Let us ask at what pressure the minimum optical phonon frequency of ZrHf2Se6 (P-31m) equals 66.06 cm⁻¹, allowing a tolerance of 0.40 cm⁻¹. The answer comes from calculations with r2SCAN+rVV10, made in VASP 6.6.1. Calculations are available only at the following settings: 0, 1.5, 3 and 6 GPa.

Starting at 0 GPa, we find 57.35 cm⁻¹. The first run used a setting at one end of the available range, and its value came out too low. Only the settings on one side of it therefore remain, and the next is 1.5 GPa, which gives 59.94 cm⁻¹. Drawing a straight line through the last two results, we expect the target at about 5.0 GPa. The closest setting we can use is 6 GPa. It gives 66.17 cm⁻¹. The result meets the target of 66.06 cm⁻¹ within the tolerance, which ends the search after three runs.

The following table summarizes the runs just described, listed in the order in which they were made.

| pressure (GPa) | min. optical phonon at Γ (cm⁻¹) |
|---|---|
| 0 | 57.35 |
| 1.5 | 59.94 |
| 6 | 66.17 |